## The biaxial strain in the (001) plane at which MgGeO3 (Pnma) reaches a desired minimum direct gap

At which biaxial strain in the (001) plane does the minimum direct gap of MgGeO3 (Pnma) reach 3.194 eV, within 0.010 eV? Calculations with LDA in CP2K answer this. Only the settings -0.5, 0, +0.5 and +1 % are available for calculation.

The first run, at 0 %, gives 3.302 eV. We are above the target but cannot yet tell which way to move, so the next run uses +1 % and returns 3.157 eV. The results at 0 % and +1 % enclose the target. At +0.5 %, between the two, the value is 3.229 eV. The target of 3.194 eV lies between the results for +0.5 % and +1 %, two neighbouring settings, yet neither result falls within the tolerance. The closer one is +0.5 %, with 3.229 eV. A straight line between the two results reaches the target at about +0.74 %.